The question is which thickness of a film with (11-20) faces brings the density of states near the Fermi level of NbN (WC type) to 0.40 states/eV per atom, within 0.01 states/eV per atom. Calculations with r2SCAN in GPAW answer it. These calculations start from structures relaxed with PBE. Runs are possible only at 5.9, 8.9, 11.8 and 14.8 Å.

The first run, at 8.9 Å, gives 0.52 states/eV per atom.

Too high. A probe at 5.9 Å is needed to find the direction. It yields 0.59 states/eV per atom.

The last step went the wrong way. The next run is at 11.8 Å, on the other side. It gives 0.40 states/eV per atom.

The value falls inside the tolerance. The search took three runs in all.